At which strain along [0001] under uniaxial stress does the transverse strain of Ti4VCN4 (R3m) come to 0.132 %, within a tolerance of 0.030 %? Calculations with MACE-MPA-0, carried out in MACE, are used to answer this. Runs were possible at -1, -0.5, +0.5 and +1 % only, and the discussion below is confined to these settings.

The search begins at +1 %, where the result is -0.285 %. At +0.5 %, the calculation gives -0.143 %. This setting was selected because the preceding value was too low and because a crystal that is stretched in one direction usually shrinks across it. A straight line through the last two results reaches the target at about -0.47 %. The nearest available setting is -0.5 %, which gives 0.143 %. The result agrees with the target of 0.132 % to within the tolerance, so no further runs are required.